Searching crystals that contain lanthanum for one with the wanted formation energy

I went looking among 16 crystals that contain lanthanum for one with a formation energy of −2.041 eV/atom (tolerance 0.100 eV/atom), running CP2K with PBE on one candidate after another. Earlier calculations give the mean nearest-neighbour distance for each candidate, as follows:

| candidate | mean nearest-neighbour distance (Å) |
|---|---|
| LaScTa2O8 (C2) | 1.9694 |
| NaLaTi2O6 (P4/mmm) | 2.0976 |
| La2YAlO6 (Pm) | 2.0557 |
| LaRu3Si2 (P6/mmm) | 2.5886 |
| LaSc2FeO6 (R3) | 2.0846 |
| LaCrGe3 (P6_3/mmc) | 2.6535 |
| La3LuS4 (Pm-3m) | 2.8946 |
| La2FeBiO6 (R-3) | 2.1586 |
| LaPd2P2 (I4/mmm) | 2.5621 |
| La4Se3 (R-3m) | 3.0376 |
| NaLaO2 (I4_1/amd) | 2.4483 |
| K2LaScTe4 (C2/m) | 3.1691 |
| LaSe (rock salt) | 3.0603 |
| La3YO6 (Cm) | 2.3543 |
| LaTiS2N (I2_12_12_1) | 2.3462 |
| LaNbPb2O6 (Pmm2) | 2.0989 |

The choice was guided by earlier results on crystals that contain lanthanum: those with a larger mean nearest-neighbour distance mostly also have a higher formation energy.

The first crystal I calculated was LaScTa2O8, which gave −3.183 eV/atom. Too low. Next I took La3YO6, whose mean nearest-neighbour distance is larger (2.3543 Å), and got −3.358 eV/atom. The result for La3YO6 moved away from the target, against the rule of thumb, so the mean nearest-neighbour distance clearly isn't all that counts. I carried on with the search. As the last result was too low, the search moved to a larger mean nearest-neighbour distance and took La3LuS4 (2.8946 Å), giving −2.024 eV/atom. So this is the crystal I was looking for, and I stopped after three runs.